Target formation energy within a set of crystals that contain molybdenum

The task is to find, among 10 crystals that contain molybdenum, one with a formation energy of -1.0427 eV/atom within 0.0400 eV/atom. The formation energy is calculated with PBE in VASP, candidate by candidate.

Earlier calculations have already provided the volume per atom of every candidate:

| candidate | structure | volume per atom (Å³) |
|---|---|---|
| TiTa2Nb2MoN6 | P-6 | 11.3 |
| Ni5W6Mo4 | P4_2/mnm | 14.2 |
| TbCrFe9Mo2 | Imm2 | 13.3 |
| HfV2MoO8 | Cmmm | 11.1 |
| Zr2WMoSi8 | C222 | 15.1 |
| VMoSe4 | Cmmm | 21.2 |
| ReWMoS9 | P3m1 | 27.0 |
| Ta5MoC6 | P-3m1 | 11.1 |
| GaMo6Sb | Pm-3 | 16.0 |
| Zr2NbMoC4 | R3m | 11.9 |

Earlier results show that for crystals that contain molybdenum the volume per atom and the formation energy mostly rise together: a larger volume per atom, a higher formation energy. The choice follows this rule.

We start with HfV2MoO8. Its formation energy comes out as -2.4938 eV/atom. The value falls short, so we choose a larger volume per atom. VMoSe4, with 21.2 Å³, gives -0.3839 eV/atom. Above target. The next candidate, GaMo6Sb, has a smaller volume per atom of 16.0 Å³ and gives -0.0305 eV/atom. The result for GaMo6Sb moved away from the target, against the rule of thumb, so volume per atom is not all that counts. The search continues. Since the value is too high, we pick TiTa2Nb2MoN6, whose volume per atom is smaller at 11.3 Å³. The result is -1.0657 eV/atom. This crystal fits the target within tolerance, so the search stops here.